Tuning the density of Mg2Ag2CO (R3m) through the biaxial strain in the (0001) plane

Which biaxial strain in the (0001) plane puts the density of Mg2Ag2CO (R3m) at 5.31 g/cm³, allowing 0.01 g/cm³ either way? Runs with PBEsol in SIESTA provide the answer. Runs were possible at a fixed set of values, namely -0.8, 0, +0.8 and +1.6 %.

The search begins at 0 %, which gives 5.41 g/cm³. The value stands too high at this point. Because stretching a crystal usually lowers its density, the right move is clear. The search goes to +1.6 %. There it finds 5.32 g/cm³. That counts as a match for 5.31 g/cm³. The search stops after two runs.